Here the search runs over 10 crystals that contain zinc: the aim is a formation energy of -0.40 eV/atom, within 0.03 eV/atom, and each candidate is calculated on its own with PBEsol in VASP 6.6.1.

The mean nearest-neighbour distance of every candidate is known from earlier calculations and is listed here.

| candidate | structure | mean nearest-neighbour distance (Å) |
|---|---|---|
| YZnGaO4 | R3m | 1.9829 |
| La2Zn6GeSn2 | Amm2 | 2.6722 |
| MgZnTe2 | Pmn2_1 | 2.6700 |
| TiZn3 | Cu3Au type | 2.7269 |
| MnZnCdTe3 | Imm2 | 2.6871 |
| ZnCd9Hg2S12 | Cm | 2.4818 |
| Zn3Hg2TeS4 | R3m | 2.4055 |
| Na2Zn2S3 | P2_1/c | 2.4308 |
| Sr5Zn4Al | P4/mmm | 3.3119 |
| Zn2HgTeS2 | P3m1 | 2.4320 |

Previous results for crystals that contain zinc suggest a useful rule: where the mean nearest-neighbour distance is larger, the formation energy is mostly higher too. The search makes use of this.

Beginning with YZnGaO4, we obtain a formation energy of -2.43 eV/atom. That is too low, so the next candidate should have a larger mean nearest-neighbour distance: TiZn3, with 2.7269 Å. It gives -0.21 eV/atom. Joining the last two results with a straight line gives a mean nearest-neighbour distance of about 2.6632 Å for the target, and among the remaining crystals MgZnTe2 (2.6700 Å) lies nearest. Its result is -0.59 eV/atom. To bring the value up, the next choice has a larger mean nearest-neighbour distance: MnZnCdTe3, at 2.6871 Å, giving -0.22 eV/atom. Too high, so we turn to a smaller mean nearest-neighbour distance, choosing La2Zn6GeSn2 (2.6722 Å), which gives -0.40 eV/atom. This crystal is the one the search set out to find.